Which of 10 crystals that contain aluminium has a formation energy of 0.10 eV/atom, within 0.02 eV/atom? The formation energy is calculated for one candidate at a time, with PET-OMat-S in UPET. We start from known values of the volume per atom. Earlier calculations give them for all candidates, as listed below.

| candidate | structure | volume per atom (Å³) |
|---|---|---|
| Al2Ga2Sb3As | Amm2 | 28.42 |
| Zn3Al5Au4 | P-42m | 18.76 |
| Sc3Al3In2N8 | C2/m | 10.86 |
| Al2NiAg | P-6m2 | 14.62 |
| Al3Fe2Ni3 | Amm2 | 11.83 |
| AlSb2As3 | I-4m2 | 29.69 |
| AlAgS2 | P-4m2 | 21.57 |
| Ta3Al2W3C4 | P-3m1 | 12.99 |
| ScAl6Ga3In2P12 | P1 | 22.19 |
| Al8SiCS2N4 | Amm2 | 14.06 |

For crystals that contain aluminium, earlier results link the volume per atom and the formation energy. A larger volume per atom mostly means a higher formation energy. The choice of candidates follows this rule.

We start with Sc3Al3In2N8, which gives −1.01 eV/atom. This is too low, so the next candidate has a larger volume per atom: AlSb2As3, with 29.69 Å³. It gives 0.10 eV/atom. The value fits the target within the tolerance. The search ends after two runs.